Find the pressure for which the effective hole mass of K3IO (Pm-3m) is 1.331 mₑ, to within 0.010 mₑ. The effective hole mass comes from r2SCAN calculations in GPAW 26.7.0. The available settings are 0, 2, 4 and 6 GPa. There are no runs at any other setting.

First run, at 0 GPa: 1.421 mₑ. Too high at an extreme setting means the search can only move one way. The next run uses 4 GPa and returns 1.251 mₑ.

On a straight line through the last two results, the target sits at about 2.1 GPa. At 2 GPa, the nearest setting, we get 1.326 mₑ. That meets the target of 1.331 mₑ within the tolerance, which ends the search.

All runs so far, in the sequence in which they were made, are collected below.

```
pressure (GPa)	hole mass (mₑ)
0	1.421
4	1.251
2	1.326
```